At which share of Ga replaced by In does the volume per atom of Sc3Al3Ga5BN12 (P31m) come to 12.016 Å³, within 0.070 Å³? This is determined from r2SCAN+D3(BJ)-ATM calculations carried out in the unnamed plane-wave code. Runs can be performed at 0, 40, 60, 80 and 100 % and at no other settings.

Starting at 40 %, the calculation returns 11.823 Å³.

This is below the target. To establish which way the value changes, a second run is made at 60 %, with the result 12.185 Å³.

Neither 40 % nor 60 % gives a result within the tolerance, although they are neighbouring settings and the target, 12.016 Å³, lies between their results. The closest result is 12.185 Å³, for 60 %. A linear estimate places the target at about 51 %.